Among 12 crystals of space group P-3m1, we look for one with an elastic constant C12 of 96 GPa, within 7 GPa, calculating the elastic constant C12 with SevenNet-0 in SevenNet for one candidate at a time. The volume per atom of each candidate is known from earlier calculations and is listed below.

```
candidate   volume per atom (Å³)
Ce2ZrS6                     22.6
Ba3V2CdO9                   14.0
CuIr                        13.5
Hf2CN4                      12.3
ScAlCu2O4                   11.6
Co2IrSi6                    13.8
TiNb2C3                     11.0
K2LiFeF6                    15.1
KLiNb2Se4                   20.9
ZrAlMo4N6                   10.4
Nb4BP2C                     14.2
BaSr2Hf3O9                  14.4
```

For crystals of space group P-3m1, earlier results indicate that the elastic constant C12 is mostly lower where the volume per atom is larger. We rely on this when choosing candidates.

First in line is ZrAlMo4N6. Its elastic constant C12 is 253 GPa. The result exceeds the target, which points to a larger volume per atom. We therefore take KLiNb2Se4 (20.9 Å³) and obtain 66 GPa. To bring the result up, we pick a crystal with a smaller volume per atom, namely K2LiFeF6 (15.1 Å³), and obtain 17 GPa. K2LiFeF6 does not follow the rule of thumb: its result lies further from the target, so the volume per atom is not the whole story. The search continues. Being below the target, this calls for a candidate with a smaller volume per atom. TiNb2C3, at 11.0 Å³, gives 185 GPa. From a linear estimate based on the last two results, the target corresponds to a volume per atom near 13.2 Å³. The closest remaining candidate is CuIr (13.5 Å³), which yields 257 GPa. The rule of thumb fails for CuIr, whose result moved away from the target. The volume per atom is clearly not all that counts, but we keep going. To bring the result down, we pick a crystal with a larger volume per atom, namely BaSr2Hf3O9 (14.4 Å³), and obtain 100 GPa. The result falls within the tolerance, so this is the crystal the search was after.